## Candidates among crystals that contain silicon for a required volume per atom

Among 9 crystals that contain silicon, the one with a volume per atom of 16.3 Å³, within 0.2 Å³, was sought. The volume per atom was calculated for one candidate at a time with PBE in GPAW. For all candidates, the mean atomic mass is known in advance, as listed below.

```
candidate,structure,mean atomic mass (u)
Si2GeCO8,P3,22.4
Hf2Si2SeS,P4mm,87.4
TiVSi4,F222,35.2
Zr2Si2SO7,Cm,31.9
Si7PbC8,P3m1,31.2
TaSi4C5,Cm,35.3
LiSi2C4,Amm2,15.9
Si4Ge6SnPb,Pm,72.8
ZrTiSi2,Pmc2_1,48.8
```

In the search, use was made of the tendency, seen in earlier results for crystals that contain silicon, of a higher mean atomic mass to go mostly with a larger volume per atom.

First, LiSi2C4 was calculated, yielding a volume per atom of 12.5 Å³.

Too low a result led to the choice of a crystal with a higher mean atomic mass, namely TaSi4C5 (35.3 u), which yielded 11.3 Å³.

Contrary to expectation, the result for TaSi4C5 lies further from the target, so the mean atomic mass alone is not decisive. Further candidates were then calculated. A crystal with a higher mean atomic mass was needed after this low value, and ZrTiSi2, at 48.8 u, was calculated, giving 16.4 Å³.

This crystal is thus the one that was looked for, and no further candidates were calculated.